### Effect of strain along [001] under uniaxial stress on the band gap of Al2InAs3 (Imm2)

This section determines, by PBEsol calculations in GPAW, the strain along [001] under uniaxial stress for which the band gap of Al2InAs3 (Imm2) is 1.08 eV, within 0.01 eV. Calculations can be carried out only at the following settings: -1, 0, +1 and +2 %.

The initial run is made at 0 % and gives 1.04 eV.

The result falls short of the target, but one run does not indicate the direction of change. A second run at −1 % gives 1.08 eV. This result lies within the tolerance, and the search ended.